At which biaxial strain in the (001) plane does the band gap of Mo4Se7S (Pm) reach 1.32 eV, within 0.01 eV? Calculations with HSE06@PBE in GPAW 26.7.0 should answer this. The crystal structures were relaxed beforehand with rev-vdW-DF2. Keep in mind that runs are restricted to -1.5, -0.75, 0, +0.75 and +1.5 %.

The search begins at 0 %, with a result of 1.26 eV.

The value is below the target. To see which way the setting acts, we try −1.5 % and get 1.32 eV. Close enough to the target of 1.32 eV. The search ends after two runs.